**A target band gap among crystals of space group P1**

The aim of this search is to find which of 9 crystals of space group P1 has a band gap of 1.1 eV, within 0.1 eV. The band gap is calculated with r2SCAN in VASP for one candidate at a time.

Earlier calculations provide the mean nearest-neighbour distance of each candidate, and the table below summarises them.

```
candidate      mean nearest-neighbour distance (Å)
Zr2HfTiO8                                   1.9869
Ge2SnS4O2                                   1.9896
Si5C7                                       1.7325
Sc2TaNbO8                                   1.9435
CdHg5Se6                                    2.5266
Hf2Sn2Te3Se4S                               2.5483
Cd4Si3GeAs4P4                               2.3643
Zn4Si3GeN8                                  1.8209
La9Pd2Pt4                                   3.0023
```

For crystals of space group P1, it is known from earlier results that the mean nearest-neighbour distance and the band gap mostly move in opposite directions: those with a larger mean nearest-neighbour distance tend to have a smaller band gap. This served as a guide in choosing.

1. Starting with Zn4Si3GeN8, the calculated band gap is 3.6 eV.
2. Since the result lies above the target, the next candidate should have a larger mean nearest-neighbour distance. This is Hf2Sn2Te3Se4S, with 2.5483 Å, and its calculation gives 0.8 eV.
3. A straight line through the last two results puts the target at a mean nearest-neighbour distance of about 2.4704 Å. Of the remaining candidates, CdHg5Se6 comes nearest, with 2.5266 Å, and it gives 1.1 eV.

This crystal therefore meets the target of 1.1 eV, and no further candidates need to be examined.